Among 10 films that contain oxygen, we look for an electron affinity of 4.732 eV within 0.080 eV, running PBE calculations in VASP for one candidate at a time. A relaxation with PBEsol provides the crystal structures for these calculations. Earlier calculations provide the band gap of each candidate, listed below.

| candidate | crystal structure | film | band gap (eV) |
|---|---|---|---|
| LuVO4(001) | I4_1/a | 11.0 Å | 2.519 |
| ZrHfO4(010) | Pc | 15.7 Å | 3.781 |
| SiO2(110) | C222_1 | 13.1 Å | 1.734 |
| LaCuO2(11-20) | R-3m | 5.7 Å | 1.740 |
| SnO2(001) | Pbcn | 10.5 Å | 0.655 |
| MgZnO2(11-20) | P3m1 | 9.8 Å | 2.110 |
| V2O5(010) | Pmmn | 11.5 Å | 1.182 |
| Ge2N2O(010) | Cmc2_1 | 8.7 Å | 1.695 |
| Sb2PClO(100) | P4/nmm | 7.8 Å | 0.546 |
| Mg2ZnCdO4(11-20) | P3m1 | 5.0 Å | 1.850 |

The search relies on earlier results for films that contain oxygen, in which a larger band gap mostly comes with a smaller electron affinity. We start with SnO2(001), which gives 6.613 eV. We are above the target and move to a larger band gap: Mg2ZnCdO4(11-20), at 1.850 eV, yields 3.762 eV. A linear estimate from the last two results suggests a band gap of roughly 1.443 eV. The closest remaining candidate is Ge2N2O(010), with 1.695 eV, whose calculation yielded 4.873 eV. The result is too high, so we move to a crystal with a larger band gap: LaCuO2(11-20), with 1.740 eV. It gives 1.512 eV. To bring the value up, we take SiO2(110), a crystal with a smaller band gap of 1.734 eV. The result is 4.724 eV. This crystal is the one the search looks for, so it ends here.